To find a crystal among 10 crystals that contain neodymium with a maximum zone-centre phonon frequency without LO shift of 307.69 cm⁻¹, within 10.00 cm⁻¹, the candidates were calculated one by one with PET-OMat-S, using UPET.

Each candidate's mean atomic mass was available in advance and is shown in the table below.

<table>
<tr><th>candidate</th><th>structure</th><th>mean atomic mass (u)</th></tr>
<tr><td>Na2NdBiSb</td><td>P4/nmm</td><td>104</td></tr>
<tr><td>LiNd2AgSb4</td><td>P-4m2</td><td>111</td></tr>
<tr><td>Nd2Zn3Tl3</td><td>Pmmm</td><td>137</td></tr>
<tr><td>NdFeS3</td><td>cubic perovskite</td><td>59</td></tr>
<tr><td>NdFeCuSi3</td><td>P-6m2</td><td>58</td></tr>
<tr><td>KNdMgHg</td><td>F-43m</td><td>102</td></tr>
<tr><td>LiNd2AgBi4</td><td>P-4m2</td><td>155</td></tr>
<tr><td>NdNiO3</td><td>cubic perovskite</td><td>50</td></tr>
<tr><td>LiNdMgHg</td><td>F-43m</td><td>94</td></tr>
<tr><td>Li2NdSm</td><td>Heusler</td><td>77</td></tr>
</table>

Among crystals that contain neodymium, earlier results had shown that a higher mean atomic mass was mostly accompanied by a lower maximum zone-centre phonon frequency without LO shift. I used this to choose the next candidate. For the first candidate, NdFeCuSi3, the calculation gave a maximum zone-centre phonon frequency without LO shift of 411.67 cm⁻¹. As the result lay above the target, Li2NdSm was taken next for its higher mean atomic mass of 77 u, and it gave 301.01 cm⁻¹. This crystal therefore matched the target of 307.69 cm⁻¹, and the search was complete after two runs.